To see at which share of Zr replaced by Ta ZrC (rock salt) attains an entropy at 298 K of 17.8 J/(K·mol of atoms), within 0.2 J/(K·mol of atoms), we run a sequence of calculations with PBEsol in VASP 6.6.1. We should keep in mind that runs can only be made at the following settings: 0, 25, 50, 75 and 100 %.

Starting at 0 %, we find 16.3 J/(K·mol of atoms).

The first run used a setting at one end of the available range, and its value came out too low. Only settings on one side remain, so the next run uses 50 %. It gives 18.4 J/(K·mol of atoms).

Treating the last two runs as lying on a straight line, the target falls at about 36 %. At 25 %, the nearest available setting, we find 17.7 J/(K·mol of atoms).

The result is close enough to the target of 17.8 J/(K·mol of atoms), and no further runs are needed.

In order of execution, the runs discussed so far are summarised below.

```
share replaced (%)  entropy at 298 K (J/(K·mol of atoms))
0                                                    16.3
50                                                   18.4
25                                                   17.7
```